# Which biaxial strain in the (001) plane brings the volume per atom of CoNiPt2Si4 (Pm) to a set value

We look for the biaxial strain in the (001) plane that brings the volume per atom of CoNiPt2Si4 (Pm) to 13.27 Å³, allowing a deviation of 0.01 Å³. The runs are PBEsol calculations carried out in SIESTA. Calculations are available only at 0, +0.5, +1 and +1.5 %, so the answer has to be chosen from among these settings.

The search opens with a run at 0 %, which gives 13.21 Å³.

We know that stretching a crystal usually gives it more volume. With the value so far too low, this tells us to continue with +0.5 %, and that run yields 13.28 Å³.

The result agrees with 13.27 Å³ to within the tolerance, and no further runs are needed.

An interpolation between the runs puts exactly 13.27 Å³ at roughly +0.429 %.